### On the biaxial strain in the (100) plane required for a prescribed density of Ba2HfTiO6 (P4/mmm)

We determine the biaxial strain in the (100) plane at which the density of Ba2HfTiO6 (P4/mmm) reaches 7.29 g/cm³ to within 0.03 g/cm³, using LDA calculations performed with VASP. The set of settings at which runs were possible comprises -3, -1.5, 0, +1.5 and +3 % and no others.

We begin at +1.5 %, which gives 7.43 g/cm³. The value obtained so far is too high. Since stretching a crystal usually lowers its density, the next run used +3 %, which gave 7.28 g/cm³. The result agrees with the target of 7.29 g/cm³ within the tolerance, which concludes the search. Between the runs, a value of exactly 7.29 g/cm³ is expected near +2.90 %.